**Dependence of the change in volume per atom of LuYSi2O7 (C2) on pressure, with a search for a set value**

Calculations with PET-OMat-S in UPET 0.3.1 serve to establish the pressure at which LuYSi2O7 (C2) attains a change in volume per atom of -1.106 %, within 0.100 %. The available runs are restricted to the settings 1.5, 3, 4.5 and 6 GPa.

At 3 GPa, the first run yields -2.063 %.

As the value is too low and its dependence on the setting is not yet known, the next run is placed at 1.5 GPa. It gives -1.046 %. This meets the target within the tolerance, and the search is concluded.